Using the unnamed code with PBEsol, we determine the strain along [1-100] under uniaxial stress at which the density of TiB2 (P6/mmm) comes to 4.650 g/cm³, allowing a tolerance of 0.008 g/cm³. Runs are limited to -2.4, -1.2, 0, +1.2 and +2.4 %, and no intermediate settings are available.

The first run, at 0 %, gives 4.595 g/cm³. Physically, stretching a crystal usually lowers its density. As the value so far is too low, the next run was made with -1.2 %, which yields 4.635 g/cm³. Moving further in the same direction, to -2.4 %, is the next step, since the last one was right but insufficient. It gives 4.674 g/cm³. The settings -2.4 % and -1.2 % are neighbours, and their results bracket the target of 4.650 g/cm³. Neither result is within the tolerance, so no setting satisfies the search. The best available is -1.2 %, which gives 4.635 g/cm³, while a linear estimate places the target at about -1.7 %.